Here we have 10 crystals of space group P4mm that contain gallium. We want one whose volume per atom is 12.184 Å³, give or take 0.200 Å³. The runs use PBE in CP2K, one candidate at a time.

For each candidate we already know the mean atomic mass:

| candidate | mean atomic mass (u) |
|---|---|
| AlGaNiPd | 65.5 |
| MnCr3GaIn | 65.9 |
| AlGaFePd | 64.7 |
| MnCr3AlGa | 51.3 |
| AlGaCoPd | 65.5 |
| La2Ga4Pd3Ir | 106.8 |
| AlGaPdPt | 99.6 |
| MnCr3GaSn | 66.6 |
| LaYGa4Pt4 | 128.7 |
| ZnAlGa | 54.0 |

Earlier results hold a useful hint for crystals of space group P4mm that contain gallium. Those with a higher mean atomic mass tend to have a larger volume per atom. So the mean atomic mass guides the search.

Our first choice is ZnAlGa. The calculated volume per atom is 17.864 Å³.

The value is above the target. Next comes MnCr3AlGa, whose mean atomic mass is lower at 51.3 u. The result is 12.305 Å³.

The result is close enough to 12.184 Å³, and the search stops here.